We calculate the maximum zone-centre phonon frequency without LO shift of 9 crystals that contain gallium one after the other with PET-OMat-S in UPET, until a value lies within 20.0 cm⁻¹ of 229.6 cm⁻¹.

Earlier calculations give the volume per atom of each candidate, listed below.

| candidate | structure | volume per atom (Å³) |
|---|---|---|
| Ti3Ga2Cu3B | Amm2 | 13.8 |
| La2GaNiSb4 | P-4m2 | 25.5 |
| GaAuHg2Se3S | Cm | 27.1 |
| TaGaSe4 | Cmmm | 24.9 |
| Hf2Ga6C | Fm-3m | 16.6 |
| MgMn6Ga3As3 | P-6m2 | 14.3 |
| ScGaIn2O6 | P-6m2 | 12.6 |
| Al2Ga2InSb5 | R3m | 31.4 |
| AlGa2BN4 | R3m | 10.0 |

Within crystals that contain gallium, earlier results link a larger volume per atom to a lower maximum zone-centre phonon frequency without LO shift in most cases. Candidates are chosen with this in mind.

First, ScGaIn2O6 is calculated. Its maximum zone-centre phonon frequency without LO shift is 626.2 cm⁻¹. Too high. Next is TaGaSe4, whose volume per atom is larger at 24.9 Å³. Result: 231.3 cm⁻¹. The search therefore ends: this is the crystal sought.